The question is which thickness of a film with (10-10) faces brings the minimum direct gap of AlN (wurtzite) to 3.044 eV, within 0.010 eV. Calculations with BLYP in SIESTA 5.4.2 answer it. The geometries are r2SCAN-relaxed. The set of possible settings is limited to 8.1, 10.8, 13.6 and 16.3 Å.

Run one is at 8.1 Å. It gives 2.790 eV.

The first setting lay at the edge of the range. The resulting value was too low. The search could only continue in one direction. It continued with 10.8 Å. The value there is 2.915 eV.

The direction was right, the step too short. So the search continues to 13.6 Å. The result is 2.995 eV.

The result moved toward the target but did not reach it. A further step, to 16.3 Å, gives 3.038 eV.

This matches the target within the tolerance. The search ends here.